We seek the pressure at which Si4SnC5 (P3m1) attains a lattice parameter c of 12.9933 Å to within 0.0060 Å, determining it through PBEsol calculations in the unnamed code. Because runs can be performed only at 0, 1.5, 3 and 6 GPa, the discussion that follows is confined to these settings.

The search begins at 0 GPa, where the result is 13.0576 Å.

The result so far was too high, and since pressure usually shortens the lattice parameters, the next run used 1.5 GPa, which gave 13.0267 Å.

Drawing a straight line through the last two points suggests roughly 3.1 GPa, so the run is made at the nearest setting, 3 GPa, which yields 12.9971 Å.

Since this meets the target of 12.9933 Å within the tolerance, the search ended here, having required three runs in all.